The task is to find the biaxial strain in the (001) plane at which ZrNb3CN3 (Pm) has an in-plane stress of −8.0 GPa, within 0.8 GPa. Calculations with CHGNet 0.3.0, run in the chgnet package, provide the answer. The available runs cover -2.4, -1.2, +1.2 and +2.4 % and nothing in between.

The search opens at −1.2 %, where the result is −3.8 GPa. The value so far is too high. Since more stretching needs more tensile stress, the next setting to try is −2.4 %, which gives −7.9 GPa. This result falls inside the tolerance, and the search stops here.